## Matching a target mean nearest-neighbour distance within crystals of space group Pm

Problem: which of 10 crystals of space group Pm has a mean nearest-neighbour distance of 1.657 Å, within 0.050 Å? The mean nearest-neighbour distance is calculated with PBE in CP2K 2026.2, one candidate at a time.

Each candidate's mean atomic mass is listed here:

```
candidate     mean atomic mass (u)
Ta2Nb4C3N3                   67.63
Pb2TeSe                     155.24
Ge4BiSb3Te10                118.93
Hf2TaNiSi4                   88.62
TiPt3Si3Ge                   98.75
CsSrI2Cl                    101.96
Co3NiSi2Ge2                  54.62
K2PH4N                       15.90
NiPt3Si4                     94.53
ScAl3N4                      22.74
```

Guide for the choice: in earlier results for crystals of space group Pm, the mean nearest-neighbour distance is mostly larger where the mean atomic mass is higher.

Candidate one, Ta2Nb4C3N3, has a mean nearest-neighbour distance of 2.234 Å. Too high. Next is ScAl3N4, chosen for its lower mean atomic mass of 22.74 u, and it gives 1.917 Å. The result lies above the target, so K2PH4N, whose mean atomic mass is lower at 15.90 u, is tried. It gives 1.632 Å. That matches the target of 1.657 Å, and the search stops after three runs.